**Search among crystals that contain indium for a target formation energy**

The task is to find, among 11 crystals that contain indium, one with a formation energy of -0.22 eV/atom within 0.05 eV/atom. The formation energy is calculated with SevenNet-l3i5 in SevenNet, candidate by candidate. Earlier calculations give the following mean nearest-neighbour distance for the candidates:

| candidate | structure | mean nearest-neighbour distance (Å) |
|---|---|---|
| Sc3In5N8 | P-4 | 2.14 |
| Sc2GaInN4 | Cmmm | 2.22 |
| In2TeS | Fmmm | 2.84 |
| Ga2InSbAs2 | P3m1 | 2.56 |
| ZrInNi4 | F-43m | 2.58 |
| AlIn2Cu3O6 | P-3m1 | 1.92 |
| AlInO3 | R3c | 1.95 |
| V6AlIn | Pm-3 | 2.41 |
| InAuTe2 | R-3m | 2.98 |
| In3SbAs2 | Imm2 | 2.72 |
| AlIn4P5 | R3m | 2.51 |

Among crystals that contain indium, a larger mean nearest-neighbour distance has mostly gone with a higher formation energy in earlier results, and the choice follows this.

1. The first calculation, for Sc2GaInN4, gives -0.88 eV/atom.
2. The value falls short, so we choose a larger mean nearest-neighbour distance. Ga2InSbAs2, with 2.56 Å, gives -0.22 eV/atom.

This crystal is therefore the one looked for. Search complete after two runs.